Among 15 crystals that contain phosphorus, we seek one whose band gap is 4.94 eV within 0.20 eV, calculating candidates one by one with PBEsol in the unnamed code. The table below gives the mean atomic mass of each candidate, which is known in advance.

\begin{tabular}{lr}
\hline
candidate & mean atomic mass (u) \\
\hline
Ga8Sb5P3 (I-4m2) & 78.7 \\
GaInP2 (Ima2) & 61.6 \\
MoRuP (Pnma) & 76.0 \\
Co2P (Pnma) & 49.6 \\
BP (P6\_422) & 20.9 \\
LaPO4 (P6\_222) & 39.0 \\
PtP (zinc blende) & 113.0 \\
ZnSnP2 (chalcopyrite) & 61.5 \\
BiP (WC type) & 120.0 \\
Ga8Sb5P3 (R3m) & 78.7 \\
PdP2 (C2/c) & 56.1 \\
BP (P4\_2/mnm) & 20.9 \\
AlPO4 (I-4) & 20.3 \\
FeP2 (Pnnm) & 39.3 \\
B6P (R-3m) & 13.7 \\
\hline
\end{tabular}

In earlier results for crystals that contain phosphorus, the mean atomic masses and band gaps have mostly moved in opposite directions, a higher mean atomic mass usually meaning a smaller band gap. The selection follows this pattern.

The calculation for BiP, the first candidate, yields 0.00 eV. To raise the result, a candidate with a lower mean atomic mass is needed, and LaPO4 (39.0 u) is calculated next, giving 4.99 eV. The target of 4.94 eV is reached by LaPO4, at 4.99 eV, after two runs in all.